# Search among crystals of space group P2/m for a target minimum direct gap

Sought: a crystal among 16 crystals of space group P2/m whose minimum direct gap is 1.32 eV, within 0.10 eV. The minimum direct gap is obtained with PBEsol in GPAW, for one candidate at a time. All calculations were performed on structures previously relaxed with PBE. For all candidates, the mean atomic mass is known beforehand. The values are listed below.

```
candidate   mean atomic mass (u)
ZnHgPb6Se8                133.81
GaInSnO5                   47.91
Mg5ZnO6                    23.57
MgZnB4C4                   18.10
Si2GeSnO8                  31.29
Si3GeO8                    23.74
MgCdB4C4                   22.80
Li6LaYAs4                  47.43
HfTi3O8                    37.51
Pb6Se5S                   139.18
Pb6Te2SeS3                139.46
HfSn3O8                    55.22
LaLuF6                     53.48
Li6LaYP4                   32.78
ScGaSnO5                   39.17
ZnHgPb6Te8                158.12
```

In the earlier results for crystals of space group P2/m, the minimum direct gap was mostly smaller for crystals whose mean atomic mass is higher. This trend guided the order in which candidates were examined.

ScGaSnO5 is calculated first. A minimum direct gap of 2.04 eV is obtained. The last value lies above the target. Moving to a higher mean atomic mass, LaLuF6 (53.48 u) is calculated, and 6.36 eV is obtained. The result for LaLuF6 has moved away from the target, against the rule of thumb, so the mean atomic mass is not all that counts. The search is continued. Since the value is too high, a candidate with a higher mean atomic mass is chosen. ZnHgPb6Te8 (158.12 u) gives 0.50 eV. A straight line through the last two results puts the target at a mean atomic mass of about 143.48 u. Of the remaining candidates, Pb6Te2SeS3 comes closest (139.46 u), and it gives 0.27 eV. With Pb6Te2SeS3, the search moves away from the target, contrary to the rule of thumb. The mean atomic mass is therefore not decisive on its own. The search is continued. Since the value is too low, a candidate with a lower mean atomic mass is chosen. ZnHgPb6Se8 (133.81 u) gives 0.68 eV. With the result too low, HfSn3O8 is taken next, as its mean atomic mass of 55.22 u is lower. It gives 1.29 eV. The target of 1.32 eV is matched within the tolerance by this crystal, and the search was closed after six runs.